**Finding the biaxial strain in the (001) plane that gives ZrHfO4 (P-4m2) a set strain normal to the plane**

We look for the biaxial strain in the (001) plane that brings the strain normal to the plane of ZrHfO4 (P-4m2) to 0.465 %, to within 0.080 %, with PET-MAD-S 1.6 calculations run in UPET. Only -2, -1, +1 and +2 % are available as settings for the runs.

The first run, at +1 %, gives -0.382 %. The current result is too low. Because a crystal that is stretched in a plane usually gets thinner across it, the step goes to -1 %. It gives 0.427 %. The result is close enough to 0.465 %, and the search ends here.